At which pressure does the minimum optical phonon frequency of GaIn3Se3S (P3m1) come to 28 cm⁻¹, within 1 cm⁻¹? Calculations with r2SCAN+D3(BJ), run in the unnamed code, are used to find out. Runs can be carried out at 0, 1, 2 and 4 GPa, and nowhere in between.

Starting at 2 GPa, the result is 24 cm⁻¹.
The value is below the target. One run alone does not indicate the direction, so a second is made at 0 GPa, giving 18 cm⁻¹.
The last two runs, joined by a straight line, reach the target at approximately 3.3 GPa. The next run is therefore at 4 GPa, which gives 28 cm⁻¹.
This lies within the tolerance, so the search ends here.

For reference, the runs are summarised here in the sequence in which they were made.

| pressure (GPa) | min. optical phonon at Γ (cm⁻¹) |
|---|---|
| 2 | 24 |
| 0 | 18 |
| 4 | 28 |